The goal is a maximum zone-centre phonon frequency without LO shift of 402.82 cm⁻¹, within 2.00 cm⁻¹, for CaLiP (P-62m). The setting to adjust is the biaxial strain in the (0001) plane, and each run uses PBEsol in VASP. Keep in mind that calculations are possible at -1, 0, +1 and +2 % only.

Starting at +2 %, the result is 382.93 cm⁻¹. Since the starting setting was an extreme one and its result came out too low, the search can only move in one direction. Trying +1 % gives 390.34 cm⁻¹. Taking a straight line through the last two points, the target falls at about -0.7 %. Running at the nearest setting, -1 %, gives 406.50 cm⁻¹. Next comes 0 %, between -1 % and +1 %, whose results lie on either side of the target. It gives 398.18 cm⁻¹. Between the neighbouring settings -1 % and 0 %, the results bracket 402.82 cm⁻¹, yet both miss the tolerance. Of the two, -1 % comes closest with 406.50 cm⁻¹. Interpolating linearly, the target would be reached near -0.6 %.

For reference, here are the runs just described, listed in the order in which they were done.

```
strain (%)  max. phonon at Γ, no LO shift (cm⁻¹)
2                                         382.93
1                                         390.34
-1                                        406.50
0                                         398.18
```